Tuning the density of Sc8Al2GaInN12 (P-1) by biaxial strain in the (001) plane

This search looks for the biaxial strain in the (001) plane at which Sc8Al2GaInN12 (P-1) has a density of 5.17 g/cm³, within 0.02 g/cm³. Each run uses PBE in VASP. Runs are available only at -4.5, -3, -1.5 and 0 %.

Run one is at 0 % and gives 4.81 g/cm³. So far the result is too low. Because stretching a crystal usually lowers its density, the search moved to -3 %. That run gave 5.05 g/cm³. A straight line through the last two results meets the target near -4.5 %. The run at -4.5 % gives 5.17 g/cm³. This value lies close enough to the target of 5.17 g/cm³. The search is complete.